# Which of the crystals of space group I-4m2 has the wanted effective electron mass?

Using r2SCAN in VASP, we calculate the effective electron mass of 11 crystals of space group I-4m2 one at a time until one comes to 0.386 mₑ, within 0.050 mₑ. From earlier calculations, the band gap of each candidate is already known, and the table below lists these values.

| candidate | band gap (eV) |
|---|---|
| Y2GeTe4 | 0.679 |
| Al2InSbAs2 | 1.104 |
| Al2GaBiAs2 | 0.705 |
| ZrBN2Cl | 2.977 |
| Ga2CuPSe2 | 0.556 |
| Zn5TeSe4 | 1.577 |
| Mg5TeSe4 | 2.510 |
| ZrHf5Si2O16 | 4.485 |
| Ga3B2N5 | 3.360 |
| Lu2ScInN4 | 1.056 |
| Mg4CdO5 | 2.350 |

For crystals of space group I-4m2, earlier results suggest that the effective electron mass is mostly larger where the band gap is larger. We let this guide the search.

Our first choice is Ga2CuPSe2. Its effective electron mass is 0.093 mₑ. The value is too low. Al2InSbAs2 has a larger band gap, namely 1.104 eV, so it comes next, giving 0.112 mₑ. That is too low, so next comes a crystal with a larger band gap: Zn5TeSe4, whose band gap is 1.577 eV. It gives 0.122 mₑ. Since this falls short, the next candidate should have a larger band gap. We take Mg4CdO5, with 2.350 eV, and get 0.409 mₑ. With this result inside the tolerance, the search has found its crystal after four runs.